This section describes a search for the pressure that brings the lattice parameter c of Li4AgBr5 (I4/mmm) to 27.258 Å, with a tolerance of 0.030 Å. All runs use PET-MAD-S 1.6 in UPET. Calculations can be performed only at 0, 0.5, 1 and 2 GPa.

A first calculation at 0.5 GPa yields 27.633 Å. The value obtained so far is too high. Since pressure usually shortens the lattice parameters, the next run is made with 1 GPa, which gives 27.496 Å. A linear estimate places the target at about 1.87 GPa. Since 2 GPa is the nearest setting available, the next run is made there, with a result of 27.247 Å. The search therefore ends, the target of 27.258 Å having been reached within the tolerance after three runs.

The table below lists each run described above, in the order of execution.

| pressure (GPa) | c (Å) |
|---|---|
| 0.5 | 27.633 |
| 1 | 27.496 |
| 2 | 27.247 |